Finding the pressure at which Ga2Au (antifluorite) reaches a given Fermi velocity

For Ga2Au (antifluorite), the pressure is sought at which the Fermi velocity comes to 11.733 ×10⁵ m/s within 0.030 ×10⁵ m/s. The runs use PBE+D3 in CP2K. Calculations are available only at the following settings: 0, 2.5, 5 and 10 GPa.

At 2.5 GPa, the first run yields 11.269 ×10⁵ m/s. A second run is needed to find the direction, since the value is too low. At 5 GPa it gives 11.508 ×10⁵ m/s.

The change was in the right direction but too small. Going on to 10 GPa gives 11.734 ×10⁵ m/s. The target of 11.733 ×10⁵ m/s is thus met within the tolerance, and the search stops here. By interpolation, the setting for exactly 11.733 ×10⁵ m/s is about 9.98 GPa.